## Matching a wanted minimum direct gap within a set of crystals of four elements

The task is to find, among 10 crystals of four elements, one whose minimum direct gap is 0.9 eV, within 0.1 eV. Candidates are calculated one after another with PBE0 in VASP 6.6.1. Structural relaxation was done beforehand, with r2SCAN. The mean atomic masses of all candidates are available beforehand and listed here:

```
candidate    structure  mean atomic mass (u)
Ba2TiSnO6        Fm-3m                  53.7
Zr2TiGeO8           Cm                  35.9
Zr2HfPb3O9        Cmmm                  75.1
Cd3Hg3Te4S2         Pm                 126.1
KScSn2O6          Amm2                  41.7
Na3ScCl4F2      I4/mmm                  29.4
Mg5Te2Se2S        Imm2                  56.7
BaCaTi2O6         Amm2                  36.9
Ba2SrTi3O9        Amm2                  43.3
HfSi2SnO8           P2                  40.1
```

For crystals of four elements, earlier results show that the minimum direct gap is mostly smaller where the mean atomic mass is higher. We let this guide the search.

First up is Mg5Te2Se2S, which gives 3.5 eV. The last value is too high. A higher mean atomic mass points to Cd3Hg3Te4S2, at 126.1 u, which gives 0.9 eV. This is the crystal we were looking for, so the search ends here.